Which of 11 crystals of space group R-3m has a mean nearest-neighbour distance of 3.20 Å, within 0.05 Å? The mean nearest-neighbour distance is calculated for one candidate at a time, with vdW-DF-cx in SIESTA 5.4.2. The candidates are listed below together with their known mean atomic mass.

```
candidate	mean atomic mass (u)
Ga2Te2Se	94.7
CoPdO2	49.3
InCuF4	42.4
Hg2TeS	140.2
Li2VCo3O8	26.4
GeBi2Sb2I2	141.1
K2Pb3Bi	151.5
GeBi2As2I2	127.7
PbSnS2	97.5
GeBi2P2I2	115.2
Sr2HN	47.6
```

Among crystals of space group R-3m, a higher mean atomic mass has mostly been found together with a larger mean nearest-neighbour distance in earlier results, and the selection was guided accordingly.

Li2VCo3O8 is calculated first. A mean nearest-neighbour distance of 1.90 Å is obtained. Since the value is too low, a candidate with a higher mean atomic mass is chosen. GeBi2Sb2I2 (141.1 u) gives 3.11 Å. A straight line through the last two results puts the target at a mean atomic mass of about 149.6 u. Of the remaining candidates, K2Pb3Bi comes closest (151.5 u), and it gives 3.50 Å. For the mean atomic mass, the data obtained so far and the rule guiding the search place the wanted crystal between 141.1 u and 151.5 u. No untried candidate is found in this range, and the search is therefore closed without a match. Across three runs, the result nearest to 3.20 Å was recorded for GeBi2Sb2I2, at 3.11 Å.